**Finding the biaxial strain in the (0001) plane that gives Be (hcp) a chosen mean nearest-neighbour distance**

For Be (hcp), we want the biaxial strain in the (0001) plane that gives a mean nearest-neighbour distance of 2.2040 Å within 0.0010 Å. Calculations with PBEsol in the unnamed code settle this. We can run the calculations at -1.6, -0.8, 0, +0.8 and +1.6 %, and at no other settings.

The first run, at −0.8 %, gives 2.1961 Å. Our value is too low. It is known that stretching a crystal usually moves its atoms apart. Following that, we try 0 % and obtain 2.2018 Å.

We are closer, but not there yet. Going further, to +0.8 %, gives 2.2075 Å. The search stops without a setting that hits 2.2040 Å within the tolerance. The results for the neighbouring settings 0 % and +0.8 % bracket the target, and 0 % is the closer of the two, at 2.2018 Å. A linear estimate places the target at roughly +0.31 %.